We determine the share of Ti replaced by Hf at which the band gap of TiO2 (P4_2/mnm) reaches 2.4 eV within 0.1 eV, using PBEsol calculations in VASP. We considered exclusively the values 0, 25, 50, 75 and 100 %.

At 100 %, the initial calculation yields 3.9 eV.

An initial calculation at the limit of the range gave a value above the target. Only settings in one direction are therefore left, and 75 % follows with 2.6 eV.

Further along, at 50 %, the result is 2.4 eV.

This lies within the tolerance of the target, so the search ends after three runs.